This search looks for the share of N replaced by C at which the lattice parameter a of HfN (rock salt) equals 4.591 Å, with a tolerance of 0.005 Å. The calculations are done with PBE in GPAW 26.7.0. Results can be obtained at 0, 25, 50, 75 and 100 %, but not at intermediate settings.

The first run, at 50 %, gives 4.603 Å.
The value is above the target, but the direction of change is not yet known. At 100 %, a second run gives 4.658 Å.
As the previous step went in the wrong direction, the next run is made on the other side, at 25 %. It gives 4.576 Å.
The target of 4.591 Å falls between the results of the neighbouring settings 25 % and 50 %. Both results lie outside the tolerance, so no setting is found. Of the two, 50 % comes closest, with 4.603 Å. Interpolating linearly gives about 39 %.